This part asks at which pressure the lattice parameter c of SiGeO4 (P2_12_12) comes to 5.21 Å, with a tolerance of 0.01 Å. To answer this, calculations were run with PBE in GPAW 26.7.0. Only a fixed set of settings is available for the runs, namely 0, 2, 4 and 8 GPa.

A first run is made at 0 GPa, and it gives 5.26 Å.
At this stage the value is too high. Since pressure usually shortens the lattice parameters, the search moved to 2 GPa, and the calculation there gave 5.25 Å.
From the last two runs, a straight line would reach the target near 10.0 GPa. Since the nearest available setting is 8 GPa, the next run uses it and gives 5.21 Å.
With this value inside the tolerance, the search is finished.